The aim here is to find the biaxial strain in the (100) plane at which CaTiSiO5 (C2/c) has a mean nearest-neighbour distance of 1.817 Å, within 0.002 Å, using PBEsol calculations in GPAW. The workflow supports runs at the following settings only: 0, +1.5, +3 and +4.5 %.

At 0 %, the initial run yields 1.780 Å. At this point the result is too low. It is known that stretching a crystal usually moves its atoms apart, so the search moves to +3 %, obtaining 1.806 Å. Drawing a straight line through the two most recent points suggests about +4.3 %. The closest setting that can be used is +4.5 %, yielding 1.818 Å. This meets the target of 1.817 Å within the tolerance, which concludes the search.